Using PBEsol in GPAW 26.7.0, we determine the pressure at which SiGe2 (Imm2) attains a minimum optical phonon frequency of 71 cm⁻¹, to within 1 cm⁻¹. We compute this quantity only at 0, 2, 4 and 8 GPa.

We start at 0 GPa and obtain 82 cm⁻¹. Because the first run sits at an extreme setting and its value exceeds the target, every remaining candidate lies on one side. The next run uses 2 GPa and yields 80 cm⁻¹. The last step goes the right way but not far enough, so we continue to 4 GPa, which gives 77 cm⁻¹. From a linear estimate, the target lies at about 8.0 GPa. The nearest setting we can use is 8 GPa, and it yields 71 cm⁻¹. This result lies within the tolerance, and the search ends.